**Finding the share of O replaced by S that gives SrO (rock salt) the wanted density**

The goal is a density of 4.5 g/cm³ for SrO (rock salt), within 0.1 g/cm³. We change the share of O replaced by S and calculate the density with PBEsol, using VASP. Pick the setting from this list: 0, 25, 50, 75 and 100 %. Other values cannot be run.

We start at 75 %. The result is 3.9 g/cm³. Too low. With only one run, the direction is unknown. So we try 50 % next and get 4.1 g/cm³.

Right direction, too small a step. We continue to 25 %. The result is 4.5 g/cm³. The run at 25 % gives 4.5 g/cm³. This is within the tolerance, so the search ends after three runs.